# Selection of a candidate from crystals of space group P-3m1 on the basis of maximum zone-centre phonon frequency without LO shift

We sought, among 13 crystals of space group P-3m1, a crystal with a maximum zone-centre phonon frequency without LO shift of 315 cm⁻¹, within 20 cm⁻¹. The maximum zone-centre phonon frequency without LO shift was calculated for one candidate at a time with MACE-MPA-0 in MACE. For reference, the values of bulk modulus obtained in earlier calculations are summarised below for all candidates.

| candidate | bulk modulus (GPa) |
|---|---|
| ScInN2 | 168 |
| MgCu2SiSe4 | 45 |
| AlIr2Si2 | 207 |
| Sn3Te2S | 42 |
| ZrHf5C2N4 | 273 |
| Al2GaInS6 | 87 |
| In3Ag2 | 46 |
| Zr3HfV2N6 | 226 |
| CoNiTe4 | 48 |
| CrMo2N3 | 412 |
| LaSc2BiO6 | 132 |
| TaMnP2 | 157 |
| Sr2CaSe3 | 45 |

The choice of the next candidate draws on earlier results for crystals of space group P-3m1, in which a higher bulk modulus was mostly accompanied by a higher maximum zone-centre phonon frequency without LO shift.

Starting with Zr3HfV2N6, the calculated maximum zone-centre phonon frequency without LO shift is 421 cm⁻¹. This is too high, so a crystal with a lower bulk modulus was chosen next: TaMnP2, with a bulk modulus of 157 GPa. It gives 307 cm⁻¹. Its value matches the target of 315 cm⁻¹ within the tolerance, so this is the crystal being looked for.